### Finding the biaxial strain in the (010) plane that gives WMo3Te8 (Imm2) a set mean nearest-neighbour distance

Question: at which biaxial strain in the (010) plane does the mean nearest-neighbour distance of WMo3Te8 (Imm2) reach 2.729 Å, within 0.001 Å? Answered with r2SCAN+rVV10 calculations in VASP. Runs are limited to -0.75, 0, +0.75 and +1.5 %.

Run 1 at 0 % yields 2.724 Å.

The value so far is too low. Since stretching a crystal usually moves its atoms apart, the next setting is +1.5 %, which gives 2.734 Å.

On a straight line through the last two runs, the target falls at about +0.75 %. The run at +0.75 %, closest to that, gives 2.729 Å.

This is within the tolerance, so the search ends.